The goal is a mean nearest-neighbour distance of 1.869 Å, within 0.001 Å, for TiCoF6 (P4/mmm). The setting to adjust is the biaxial strain in the (001) plane, and each run uses r2SCAN+rVV10 in the unnamed plane-wave code. You may choose from -1.6, -0.8, 0, +0.8 and +1.6 %, and no other settings are possible.

A first calculation at 0 % yields 1.874 Å. So far the result is too high, and it is known that stretching a crystal usually moves its atoms apart. The search therefore continues with -0.8 % and obtains 1.871 Å. The last two runs, joined by a straight line, point to about -1.33 %. At -1.6 %, the nearest setting available, the result is 1.868 Å. Since this is within the tolerance, no further runs are needed. In total the search took three runs.